The question was which of 9 crystals that contain germanium has a band gap of 1.809 eV, within 0.090 eV. The band gap was calculated with PBEsol in Quantum ESPRESSO, for one candidate at a time. The table below gives the volume per atom for each candidate, as obtained in earlier calculations.

| candidate | structure | volume per atom (Å³) |
|---|---|---|
| ZrHfGe2 | P4/mmm | 19.555 |
| Zr2GePbO6 | P4/mmm | 13.928 |
| ZrHfSiGeO8 | I-4 | 10.034 |
| Si5Ge4C | R3m | 18.959 |
| SiGe2SnO8 | P2/m | 9.663 |
| GeC | P6_3mc | 11.867 |
| SiGe5N8 | R-3m | 9.670 |
| HfTi7Si7Ge | Pm | 14.932 |
| BaZrGe2O7 | Imma | 11.713 |

For crystals that contain germanium, a larger volume per atom has been found in earlier results to go mostly with a smaller band gap. The choice was guided by this. First, Si5Ge4C was calculated, with a result of 0.000 eV. Too low a result was obtained, and the next candidate, Zr2GePbO6, was picked for its smaller volume per atom of 13.928 Å³. Its result is 1.787 eV. After two runs, Zr2GePbO6 was found to meet the target, with 1.787 eV.